It was to be found at which biaxial strain in the (0001) plane the volume per atom of WMoSe2S2 (P-6m2) comes to 18.4 Å³, within 0.1 Å³. For this, calculations were run with PBE+D3(BJ) in GPAW. The answer has to be looked for among -3, -1.5, 0, +1.5 and +3 %, since runs are possible at these settings only.

The first run, at −1.5 %, gave 18.0 Å³. The run so far gave a value that is too low, and stretching a crystal usually gives it more volume. This points towards +1.5 %, which was run next and gave 18.9 Å³.

By a linear estimate through the last two runs, about −0.2 % would be needed. At 0 %, the nearest setting available, 18.5 Å³ was obtained. This agrees with the target of 18.4 Å³ within the tolerance. In total, three runs were made.